Aim: to find the biaxial strain in its plane at which the electron affinity of SnSe (single layer) reaches 3.633 eV, within 0.010 eV. Method: PBEsol calculations in VASP. Only the settings 0, +1.5, +3 and +4.5 % are available for the calculations.

Run 1, at 0 %, gives 3.487 eV. Since the result at the extreme setting was already too low, the search continues on the one remaining side with +3 %, which gives 3.638 eV. The result agrees with the target of 3.633 eV to within the tolerance, so the search is complete after two runs. By interpolation between the runs, the setting for exactly 3.633 eV is about +2.90 %.